Among 11 films that contain lutetium, we look for one that reaches an ionisation energy of 8.5 eV, within 0.2 eV, calculating each candidate with HSE06@PBE in GPAW. Before these calculations, the crystal structures were relaxed with PBEsol.

The table below lists the band gap of every candidate, taken from earlier calculations.

```
candidate,crystal structure,film,band gap (eV)
LaLuY2O6(11-20),P3m1,7.4 Å,4.3
LuF3(10-10),P-3m1,9.9 Å,9.5
LuPO4(110),I4_1/amd,9.6 Å,6.5
CsLuS2(11-20),P6_3/mmc,3.9 Å,4.0
Lu2O3(0001),P-3m1,5.6 Å,5.5
Lu2Si2O7(110),C2/m,5.3 Å,5.3
Lu2S3(0001),R-3c,12.0 Å,3.3
Li2LuBiS4(010),C2/m,9.6 Å,1.9
LaLuO3(11-20),P3m1,7.5 Å,4.4
LuYO3(11-20),P3m1,7.2 Å,4.3
KLuF4(11-20),R-3m,5.8 Å,8.8
```

Among films that contain lutetium, a larger band gap mostly goes with a higher ionisation energy, as earlier results show. The search uses this to choose its candidates. The search starts with Lu2O3(0001), whose ionisation energy comes out as 7.9 eV. The result lies below the target. We therefore turn to KLuF4(11-20), whose band gap of 8.8 eV is larger, and obtain 10.5 eV. From a straight line through the last two results, the target corresponds to a band gap of about 6.3 eV. Of the crystals left, LuPO4(110) (6.5 eV) fits best and returns 8.9 eV. The results collected so far and the rule behind the search point to a band gap between 5.5 eV and 6.5 eV. The untried candidates do not reach into this window, so the search closes without a find. Of the crystals computed, LuPO4(110) comes closest, with 8.9 eV.